Search over 12 films that contain arsenic for an ionisation energy of 4.176 eV, within 0.040 eV. Method: PBE. Program: Quantum ESPRESSO. One candidate per run.

Earlier calculations give the band gap of each candidate:

| candidate | crystal structure | film | band gap (eV) |
|---|---|---|---|
| Na2PdAs2(100) | Cmcm | 6.0 Å | 0.337 |
| GaCuAsCl(010) | Cc | 7.9 Å | 1.153 |
| In5As2P3(11-20) | R3m | 8.6 Å | 1.018 |
| CaZn2As2(11-20) | P-3m1 | 8.4 Å | 0.894 |
| Al3SbAs2(110) | – | 12 Å, Sb at the surface | 0.522 |
| LaAsO3(001) | P2_1/m | 6.1 Å | 3.072 |
| AlGa2AsP2(11-20) | P3m1 | 4.0 Å | 1.926 |
| AlInSbAs(11-20) | R3m | 8.8 Å | 0.927 |
| AlGa3Sb2As2(11-20) | P3m1 | 10.5 Å | 0.880 |
| AlGa2Sb2As(010) | – | 9 Å, As at the surface | 0.750 |
| Al3Ga2Sb4As(11-20) | R3m | 6.5 Å | 0.158 |
| AlGa4SbAs4(100) | Imm2 | 4.1 Å | 0.991 |

In earlier data on films that contain arsenic, candidates whose band gap is larger mostly also have an ionisation energy that is higher. The next pick relies on this.

1. Starting with GaCuAsCl(010) gives an ionisation energy of 4.892 eV.
2. Above the target. A smaller band gap is needed, so Na2PdAs2(100) comes next, with 0.337 eV. Its result is 2.503 eV.
3. By a straight line through the two latest results, the target lies near a band gap of 0.908 eV. CaZn2As2(11-20) is closest among the rest, at 0.894 eV, and gives 4.188 eV.

CaZn2As2(11-20) meets the target with 4.188 eV. The search took three runs.